### Which of the crystals that contain selenium has the required elastic constant C12

The problem is to find which of 9 crystals that contain selenium has an elastic constant C12 of 48.18 GPa, within 1.00 GPa. The elastic constant C12 is calculated with PBE in ABINIT, for one candidate at a time. We begin from the values of mean nearest-neighbour distance found in earlier calculations, which are given for each candidate in the table.

```
candidate    structure  mean nearest-neighbour distance (Å)
CdSe         rock salt                                2.869
HgSe          wurtzite                                2.711
SnSe         rock salt                                3.031
BaSe         rock salt                                3.338
BeSe       zinc blende                                2.243
HgSe       zinc blende                                2.712
MgSe       zinc blende                                2.597
GeSe         rock salt                                2.831
CdSe          wurtzite                                2.683
```

Among crystals that contain selenium, a larger mean nearest-neighbour distance has mostly gone together with a lower elastic constant C12 in earlier results. We use this tendency to choose among the candidates. We begin with HgSe (wurtzite), for which the calculation gives 36.04 GPa. Since the value is too low, the next candidate should have a smaller mean nearest-neighbour distance. We choose MgSe (2.597 Å), which gives 38.18 GPa. The result falls short of the target. We therefore turn to BeSe, whose mean nearest-neighbour distance is smaller at 2.243 Å, and obtain 48.84 GPa. This meets the requirement, and the search is complete after three runs.